### Pressure and the volume per atom of LaB6 (Pm-3m)

The target is a volume per atom of 9.72 Å³ for LaB6 (Pm-3m), within 0.02 Å³. To find the pressure that gives it, runs with r2SCAN+D3(BJ) in GPAW were made. Only the following settings are available for the runs: 0, 2.5, 5, 7.5 and 10 GPa.

The first run, at 0 GPa, gives 10.10 Å³. So far the value is too high. Since pressure lowers the volume per atom, the next setting lies on the side that corrects this, and 2.5 GPa gives 9.97 Å³.

Drawing a straight line through the last two results puts the target near 7.3 GPa, so the next run is at 7.5 GPa. It gives 9.72 Å³. The target of 9.72 Å³ is met within the tolerance, and no further runs are needed.